The question is which of 10 crystals that contain zirconium has a maximum zone-centre phonon frequency without LO shift of 706 cm⁻¹, to within 20 cm⁻¹. Candidates are calculated one after the other with MACE-MPA-0 in MACE 0.3.16.

The table below lists the mean nearest-neighbour distance for each candidate. These values come from earlier calculations.

```
candidate	structure	mean nearest-neighbour distance (Å)
Zr2Ni2SiGe	Pmn2_1	2.52
ZrHfO4	P4/mmm	2.21
ZrTiN2O	Cm	2.06
Zr4GeO10	I4/mmm	2.21
Sr2ZrRuO6	P4/mmm	2.18
ZrTaSi	Ima2	2.69
ZrTaSi	Pnma	2.67
Zr3Al3Cu2Pt	P-62m	2.63
Zr2HfSnO8	Amm2	2.07
ZrRu2W	P4/mmm	2.74
```

In crystals that contain zirconium, the maximum zone-centre phonon frequency without LO shift and the mean nearest-neighbour distance have mostly varied in opposite directions in earlier results. The search relies on this tendency when choosing candidates.

The search starts with ZrRu2W, which gives 165 cm⁻¹. The target lies above this value. The next crystal should have a smaller mean nearest-neighbour distance, and ZrTiN2O, at 2.06 Å, is chosen. Its result is 702 cm⁻¹. This crystal is therefore the one sought, and the search ends.